Using the unnamed code with r2SCAN, runs at several settings were made to find the biaxial strain in the (001) plane at which the minimum optical phonon frequency of Ba2SnO4 (I4/mmm) is 94.03 cm⁻¹, within 0.40 cm⁻¹. Only the settings -1.6, -0.8, 0, +0.8 and +1.6 % were available for the runs.

I started with a run at +1.6 %, which gives 85.90 cm⁻¹. A value below the target was obtained in the first run, which used a setting at one end of the range. The search is therefore continued on the one remaining side, with +0.8 %. The result is 88.39 cm⁻¹. From a linear estimate based on the last two runs, the target should be reached at about -1.01 %. Running at the nearest available setting, -0.8 %, gives 92.85 cm⁻¹. Since the last change moved the value the right way but not far enough, I went further to -1.6 %, where the result is 94.82 cm⁻¹. Neither -1.6 % nor -0.8 % meets the tolerance, although the target of 94.03 cm⁻¹ lies between their results and the two settings are neighbours. The closest result is 94.82 cm⁻¹, from -1.6 %. Drawing a straight line between both results gives about -1.28 % for the target.

The table below lists all of the runs described above, in the order in which they were carried out.

```
strain (%)	min. optical phonon at Γ (cm⁻¹)
1.6	85.90
0.8	88.39
-0.8	92.85
-1.6	94.82
```